To find the biaxial strain in the (110) plane at which YInF6 (P4/mmm) attains a band gap of 4.10 eV, within 0.01 eV, we performed a series of PBEsol calculations with SIESTA 5.4.2. Since runs are possible only at -1.5, -0.75, 0, +0.75 and +1.5 %, the answer is restricted to these values.

The first calculation, at −1.5 %, gives 4.15 eV.

With the first run at the edge of the range giving too high a value, the search could continue in one direction only, and the run at −0.75 % then gave 4.10 eV.

The result is thus within the tolerance, and the search concluded after two runs in total.